Our goal was a volume per atom of 24.153 Å³, within 0.010 Å³, for YPtBi (half-Heusler). The question was which strain along [001] under uniaxial stress gave this, and we found out by calculation with LDA in SIESTA. We could only run calculations at -0.8, 0, +0.8 and +1.6 %, so we limited the search to these settings.

The first run, at 0 %, gave 24.119 Å³. We were too low at this stage. Since stretching a crystal usually gives it more volume, we moved to +0.8 %, on the side that should correct this. That run gave 24.191 Å³. We had run out of settings to try. The two neighbouring settings 0 % and +0.8 % bracketed the target of 24.153 Å³, yet both missed the tolerance. Of the two, 0 % came closer, giving 24.119 Å³. A linear estimate between them put the target at roughly +0.38 %.